# The surface energy of films that contain indium and the search for a target value

This search looked for a crystal among 16 films that contain indium with a surface energy of 1.09 J/m², within 0.05 J/m². The surface energy was computed one candidate at a time, with r2SCAN in VASP 6.6.1.

The following table gives the mean nearest-neighbour distance of the candidates, which had been calculated earlier.

```
candidate,crystal structure,film,mean nearest-neighbour distance (Å)
Ga2InSb3(010),Imm2,20.2 Å,2.68
GaIn2Sb2As(11-20),P3m1,4.4 Å,2.61
InAs(110),zinc blende,10.7 Å,2.63
YScInN3(010),Imm2,9.5 Å,2.28
AlInO3(10-10),P6_3/mmc,8.5 Å,1.90
MgInBr3(001),Pnma,7.6 Å,2.73
GaIn3Te2Se2(100),C2,4.1 Å,2.66
Al2InSbAs2(100),Imm2,8.4 Å,2.51
AlIn2SbAs2(010),Imm2,4.3 Å,2.56
AlInAs2(11-20),R3m,6.3 Å,2.49
GaInP2(11-20),P3m1,6.0 Å,2.38
AlGaIn4N6(010),Cm,5.1 Å,1.98
ScInO3(0001),R-3,14.3 Å,2.07
GaInAs2(11-20),R3m,4.2 Å,2.45
In4AsP3(010),Cm,4.2 Å,2.50
InCuSe2(110),I-42d,4.1 Å,2.44
```

Since earlier results for films that contain indium mostly paired a larger mean nearest-neighbour distance with a lower surface energy, this was used to decide which candidate to try.

For the first candidate, AlGaIn4N6(010), the surface energy was 1.74 J/m². Since the result was above the target, I moved to a larger mean nearest-neighbour distance and took GaInP2(11-20) (2.38 Å). This gave 0.71 J/m². A straight line through the last two results put the target at a mean nearest-neighbour distance of about 2.23 Å. Of the remaining candidates, YScInN3(010) came closest, with 2.28 Å, and it gave 1.06 J/m². This matched the target of 1.09 J/m², and the search was stopped.